# Finding the strain along [110] under uniaxial stress that gives CaF2 (fluorite) a chosen volume per atom

For CaF2 (fluorite), a volume per atom of 13.183 Å³ is targeted, with a tolerance of 0.008 Å³. The strain along [110] under uniaxial stress is varied, and each setting is calculated with PET-OMAD-S in UPET 0.3.1. Each calculation must use one of the settings -1.5, -0.75, 0, +0.75 and +1.5 %. Settings outside this list are not available.

The search begins at 0 %, which gives 13.262 Å³. The value obtained so far was too high. It is known that stretching a crystal usually gives it more volume. The next run therefore used -0.75 %, on the side this points to. It gave 13.223 Å³. Drawing a straight line through the last two points places the target near -1.52 %. At -1.5 %, the nearest setting, the result is 13.183 Å³. The target was 13.183 Å³, and this result lies within the tolerance. The search therefore ends.